The task: find the thickness of a film with (010) faces at which Mg2CdHgTe4 (Cm) has an electron affinity of 3.93 eV, to within 0.02 eV. Each run is a PBE calculation in VASP 6.6.1. The choice is limited to 4.7, 7, 9.3 and 11.7 Å, the only settings at which runs can be made.

The search begins at 4.7 Å, which gives 3.52 eV.

The first result, taken at an end of the range, was too low. That leaves settings on one side only, so we go on with 9.3 Å, which yields 3.92 eV. That is close enough to 3.93 eV, so we stop.